Goal: an ionisation energy of 6.617 eV for BiSbI6 (single layer), within 0.005 eV, by adjusting the biaxial strain in its plane. Calculations: HSE06, VASP 6.6.1. Structure relaxation was done earlier with PBEsol, and I kept those structures here. Runs are possible at -0.8, 0, +0.8 and +1.6 % and at no other settings.

First run: 0 %, result 6.658 eV.

Since the result is too high and I could not yet tell which way to move, I tried -0.8 %: 6.619 eV.

That is close enough to 6.617 eV, so I ended the search here.